Among 9 crystals that contain iron, we look for one with a net spin moment per atom of 1.35 μB, within 0.04 μB. The net spin moment per atom is calculated for one candidate at a time with WC in GPAW 26.7.0. The atomic positions and cell shapes come from an earlier relaxation with r2SCAN, a different method from the one used for the values themselves.

Earlier calculations already provide the density of states near the Fermi level of each candidate, as listed below.

```json
[
  {"candidate": "Mg2FeBr6 (Fm-3m)", "DOS within 0.2 eV of the Fermi level (states/eV per atom)": 0.70},
  {"candidate": "La2AlFeO6 (P4/mmm)", "DOS within 0.2 eV of the Fermi level (states/eV per atom)": 0.33},
  {"candidate": "FeHO2 (Cmcm)", "DOS within 0.2 eV of the Fermi level (states/eV per atom)": 0.76},
  {"candidate": "SrLuFe2O5 (P4/mmm)", "DOS within 0.2 eV of the Fermi level (states/eV per atom)": 0.44},
  {"candidate": "SrYFe2O5 (P4/mmm)", "DOS within 0.2 eV of the Fermi level (states/eV per atom)": 0.43},
  {"candidate": "FeCu3Se2S2 (Cmm2)", "DOS within 0.2 eV of the Fermi level (states/eV per atom)": 0.37},
  {"candidate": "Fe3Ni3Pt2 (P-4m2)", "DOS within 0.2 eV of the Fermi level (states/eV per atom)": 0.97},
  {"candidate": "Fe3Pd3Pt2 (P-4m2)", "DOS within 0.2 eV of the Fermi level (states/eV per atom)": 0.91},
  {"candidate": "Fe2O3 (R-3c)", "DOS within 0.2 eV of the Fermi level (states/eV per atom)": 1.26}
]
```

The choice of candidates is guided by what earlier results show for crystals that contain iron: a higher density of states near the Fermi level usually comes with a larger net spin moment per atom.

The first candidate is Mg2FeBr6, whose net spin moment per atom comes out at 0.45 μB. The last result lies below the target, which calls for a higher density of states near the Fermi level. The candidate Fe2O3, at 1.26 states/eV per atom, yields 1.43 μB. This is too high, so the next candidate should have a lower density of states near the Fermi level: Fe3Ni3Pt2, with 0.97 states/eV per atom. It gives 1.41 μB. The result is above the target. Turning to a crystal with a lower density of states near the Fermi level, we pick Fe3Pd3Pt2 (0.91 states/eV per atom) and get 1.35 μB. This result is within the tolerance, and so this crystal is the answer to the search.